Determination of the biaxial strain in the (100) plane that yields a prescribed minimum direct gap in SiGeC14 (Imm2)

For SiGeC14 (Imm2), the biaxial strain in the (100) plane giving a minimum direct gap of 1.611 eV within 0.020 eV is searched for, using WC as implemented in GPAW. Prior to these calculations, the structures were relaxed with PBE. The settings considered here are restricted to -0.75, 0, +0.75 and +1.5 %.

At 0 %, a value of 1.471 eV is obtained. The value is too low. To determine which way the setting should be changed, a further run is performed at +0.75 %, which gives 1.318 eV. A straight line through the last two runs reaches the target at about -0.69 %. The nearest available setting, -0.75 %, gives 1.624 eV. The target is thus reached within the tolerance, and the search was completed after three runs.